# Selecting one of the crystals of space group I-42d by its elastic constant C11

The target is an elastic constant C11 of 77 GPa with a tolerance of 6 GPa, among 9 crystals of space group I-42d. Calculations use MACE-MPA-0 in MACE, one candidate at a time.

The mean nearest-neighbour distance of every candidate is known from earlier calculations and listed below.

```
candidate	mean nearest-neighbour distance (Å)
ZnSnAs2	2.533
Si2PbN4	1.815
ZnSnSb2	2.708
SnO2	1.970
GaAgO2	2.010
InSn3	3.063
BeCuO2	1.737
GeO2	1.767
AlAgS2	2.355
```

Among crystals of space group I-42d, a larger mean nearest-neighbour distance has mostly gone with a lower elastic constant C11 in earlier results, and the search uses this.

1. The search starts with InSn3, which yields 56 GPa.
2. This is too low, so the next candidate has a smaller mean nearest-neighbour distance: ZnSnAs2, at 2.533 Å. It gives 82 GPa.

The result meets the target, so this crystal ends the search.